The question is at which share of Se replaced by Te the band gap of Ge4Se3S (Pm) reaches 0.80 eV, within 0.04 eV. This can be answered with calculations using LDA in GPAW. Before these calculations, the structures had been relaxed with a different method, rVV10. Only the following settings can be run: 0, 33.3, 66.7 and 100 %.

Starting at 33.3 %, the calculation gives 0.69 eV. Since the result is too low and a single run cannot tell the direction, I checked 100 % as well. The result there is 0.36 eV. Fitting a straight line to the last two runs gives roughly 11 %. Taking the nearest available setting, 0 %, the result is 0.90 eV. Between the neighbouring settings 0 % and 33.3 % the result passes through 0.80 eV, but neither run lands within tolerance, so no setting qualifies. The nearest is 0 %, giving 0.90 eV. A linear estimate between the two places the target near 16 %.